Pressure needed to reach a target volume per atom for Ga2O3 (R-3c)

Goal: find the pressure at which Ga2O3 (R-3c) has a volume per atom of 10.27 Å³ within 0.01 Å³, using revPBE calculations in GPAW. Sampling is restricted to 0, 1.5, 3 and 6 GPa, with nothing in between.

The search begins at 0 GPa, with a result of 10.42 Å³.

The value so far is too high. Since pressure lowers the volume per atom, the next run moves to 3 GPa, which gives 10.27 Å³.

This falls within the tolerance, so the search for 10.27 Å³ ends with two runs.